The biaxial strain in the (0001) plane required for the basal-plane Drude plasma energy of Ag (P6_3/mmc) to reach 9.57 eV, within a tolerance of 0.02 eV, is located by a series of r2SCAN runs in the unnamed code. Calculations were restricted to -4.5, -3, -1.5 and 0 %.

A value of 9.19 eV results from the initial calculation at 0 %. The value from the first run at an extreme setting was found to be too low, which left settings on one side only. -3 % was taken next and gave 9.46 eV. A linear estimate from the last two runs places the target near -4.2 %, so the closest available setting, -4.5 %, is used next and yields 9.58 eV. With this value, the target of 9.57 eV is reached within the tolerance after three runs, and the search was stopped.